For MgO2 (Pa-3), the biaxial strain in the (001) plane is sought at which the mean nearest-neighbour distance comes to 1.720 Å, with a tolerance of 0.001 Å. The runs are optB88-vdW calculations performed in CP2K. The set of settings at which runs are possible is limited to -1.5, -1, -0.5 and 0 %.

Starting at −1.5 %, the calculation returns 1.709 Å.

The current value is too low. It is known that stretching a crystal usually moves its atoms apart. The search therefore moves to −0.5 %, which yields 1.716 Å.

A linear estimate from the last two runs gives about +0.07 %. Since 0 % is the nearest available setting, it is used next, yielding 1.720 Å.

Since this is within the tolerance, the search terminates here, having required three runs.